We seek the strain along [0001] under uniaxial stress for which the calculated volume per atom of Nb2Si3C5 (R3m) equals 11.861 Å³ within 0.009 Å³. All runs use PET-OMAD-S in UPET 0.3.1. Calculations are available only at the following settings: -2, -1, 0, +1 and +2 %.

A first calculation at 0 % gives 11.818 Å³.

The current value is too low, and stretching a crystal usually gives it more volume. Accordingly, +2 % is chosen next. It gives 11.912 Å³.

A linear estimate gives about +0.9 %. The next run uses the nearest available setting, +1 %, and yields 11.865 Å³.

The target is reached within the tolerance after three runs, and the search ends here.